### Screening crystals that contain indium by mean nearest-neighbour distance

Here the target is a mean nearest-neighbour distance of 2.634 Å, within 0.040 Å. There are 11 crystals that contain indium to choose from. We work through them one at a time with LDA in CP2K.

The table below gives the known mean atomic mass of each candidate.

<table>
<tr><th>candidate</th><th>mean atomic mass (u)</th></tr>
<tr><td>Sc6GaInN8 (C2/m)</td><td>35.40</td></tr>
<tr><td>GaInTe2 (R-3m)</td><td>109.94</td></tr>
<tr><td>In5As3N2 (C2)</td><td>82.69</td></tr>
<tr><td>In2SbAs (P-4m2)</td><td>106.58</td></tr>
<tr><td>AlGa4InN6 (P3m1)</td><td>42.06</td></tr>
<tr><td>YAlIn2N4 (Ama2)</td><td>50.19</td></tr>
<tr><td>InSe (P-6m2)</td><td>96.90</td></tr>
<tr><td>Cs2GaInSe4 (I-42m)</td><td>95.78</td></tr>
<tr><td>In2IBr (Amm2)</td><td>109.11</td></tr>
<tr><td>InBiO3 (Pnma)</td><td>74.36</td></tr>
<tr><td>In4SbAs2P (Pmm2)</td><td>95.23</td></tr>
</table>

Among crystals that contain indium, a higher mean atomic mass mostly goes with a larger mean nearest-neighbour distance. We use this to choose the next candidate.

1. We begin with AlGa4InN6. It gives 1.937 Å.
2. This is below the target. Next comes In4SbAs2P, whose mean atomic mass is higher: 95.23 u. It gives 2.599 Å.

The search ends here. This crystal is the one.